At which biaxial strain in the (0001) plane does Ti8Al4CN3 (P-3m1) have a density of 4.25 g/cm³, within 0.01 g/cm³? This is determined with PBEsol calculations in VASP. The available settings are limited to -2, -1, 0, +1 and +2 %. No other values can be run.

Run 1 is at 0 %: 4.33 g/cm³. The current value is too high, and stretching a crystal usually lowers its density. The search therefore moves to +1 %. The result there is 4.27 g/cm³. The trend is correct but the target is not reached. At +2 %: 4.21 g/cm³. Look at +1 % and +2 %. No other setting lies between them. The target of 4.25 g/cm³ falls between their results. But both results miss the tolerance. So the search ends with +1 % as the closest, at 4.27 g/cm³. Drawing a straight line between the two results gives about +1.3 %.